Which of 13 crystals that contain platinum has a Young's modulus of 57 GPa, within 7 GPa? To find out, we calculate the Young's modulus of one candidate after another with PET-OMat-S in UPET. Previous calculations have established the volume per atom of each candidate. These values are collected here.

| candidate | structure | volume per atom (Å³) |
|---|---|---|
| Pd3Pt5Se8 | P1 | 20.4 |
| Ni2Cu4Pt | R3m | 12.2 |
| Co2Ni2Pt | R-3m | 12.1 |
| Al5Cu4Pt | C2/m | 14.4 |
| CoNiPd2Pt2 | P2_1/m | 14.0 |
| MnFe2Ni8Pt | Pmm2 | 11.6 |
| Pt2WSnS8 | C2/m | 22.2 |
| CoNiPt | I4mm | 12.6 |
| AlIn3Pt2 | Cmmm | 21.3 |
| CoPtSi4 | P4/mmm | 14.4 |
| Mn6PtIr | P-6m2 | 11.7 |
| Co10NiPt5 | Pm | 12.5 |
| ZnAlPdPt5 | I2_12_12_1 | 15.0 |

In earlier results for crystals that contain platinum, crystals with a larger volume per atom were mostly found to have a lower Young's modulus. This is taken into account when selecting the next candidate.

Starting with Co10NiPt5, we obtain a Young's modulus of 207 GPa.

The result lies above the target. We therefore move to a larger volume per atom and calculate Pd3Pt5Se8 (20.4 Å³), which yields 81 GPa.

A straight line through the last two results places the target at a volume per atom of about 21.9 Å³. The closest remaining candidate is Pt2WSnS8 (22.2 Å³), which gives 59 GPa.

It matches the target of 57 GPa within the tolerance, and the search stops after three runs.